The maximum zone-centre phonon frequency without LO shift of Ge (P6_3/mmc) is to be brought to 312.8 cm⁻¹, within 1.0 cm⁻¹, by adjusting the biaxial strain in the (0001) plane. Each setting is calculated with r2SCAN using GPAW 26.7.0. Calculations are available only at the following settings: -2, -1, 0, +1 and +2 %.

A first calculation at 0 % gives 300.3 cm⁻¹. Too low so far. To find out which way to move, a second run is made at -1 %, and it yields 306.7 cm⁻¹.

On a straight line through the two latest runs, the target falls at about -2.0 %. At -2 %, the nearest setting, the value is 312.9 cm⁻¹. The search ends at -2 %, where the value of 312.9 cm⁻¹ meets the target of 312.8 cm⁻¹.